At which thickness of a film with (11-20) faces does the ionisation energy of Zn4Te2SeS (P3m1) come to 5.470 eV? The tolerance is 0.030 eV. To answer this, I ran PBEsol calculations in GPAW 26.7.0. The set of possible settings is 4.1, 6.1, 8.2 and 10.2 Å, and no others can be run.

I started at 6.1 Å. This gives 5.630 eV.

This is too high. One result is not enough to tell which way to change the setting. I therefore tried 8.2 Å, which gives 5.480 eV. This is within the tolerance. The search is complete.